**Crystals of three elements and the search for a wanted effective electron mass**

Using SCAN in VASP 6.6.1, we calculate the effective electron mass of 9 crystals of three elements one after the other until one reaches 0.30 mₑ within 0.01 mₑ. A relaxation with PBEsol precedes these calculations and fixes the crystal structures. For each candidate, the minimum direct gap is already known from previous calculations. The table collects these values.

```
candidate,structure,minimum direct gap (eV)
Sc3In2N5,R-3m,2.3
Hf5SiN8,F-43m,1.5
HfGeO4,P-4m2,1.5
SrLi4N2,I4_1/amd,1.6
ScAlN2,R-3m,1.9
KLaO2,P6_3/mmc,1.7
Hf2TiO6,P-3m1,2.4
Si2PbN4,P2_1/m,1.2
Si2CO6,C222,6.5
```

Within crystals of three elements, a crystal with a larger minimum direct gap mostly also has a larger effective electron mass, according to earlier results. The choice of the next candidate rests on this.

We take KLaO2 first and obtain an effective electron mass of 0.58 mₑ.

We are above the target and move to Hf5SiN8, whose minimum direct gap of 1.5 eV is smaller. This gives 0.30 mₑ.

The result meets the target of 0.30 mₑ, so this crystal is the one sought.